**Search among crystals that contain sodium for a set band gap**

Search among 9 crystals that contain sodium for a band gap of 0.64 eV, tolerance 0.09 eV. Method: r2SCAN in GPAW, one candidate per run. The table lists the mean nearest-neighbour distance for each candidate, from earlier calculations.

| candidate | structure | mean nearest-neighbour distance (Å) |
|---|---|---|
| NaLaCo4O8 | F-43m | 1.98 |
| NaHgBr3 | cubic perovskite | 3.00 |
| NaNbN2 | R-3m | 2.20 |
| NaPt3B | P6/mmm | 2.27 |
| NaAgSe | P4/nmm | 2.82 |
| NaAlGe | half-Heusler | 2.74 |
| NaBF4 | Cmcm | 1.55 |
| Na3BiSe4 | I-43m | 2.78 |
| Na2NiF6 | Fm-3m | 1.97 |

For crystals that contain sodium, earlier results show a trend: those with a larger mean nearest-neighbour distance mostly have a smaller band gap. The search uses this.

The first run is on NaLaCo4O8. It gives 1.76 eV. Too high, so we look for a larger mean nearest-neighbour distance. NaNbN2 has 2.20 Å. It gives 1.34 eV. The last two results, on a straight line, point to a mean nearest-neighbour distance of about 2.57 Å. NaAlGe (2.74 Å) is nearest and gives 0.59 eV. This is the crystal that was looked for. The search ends after three runs.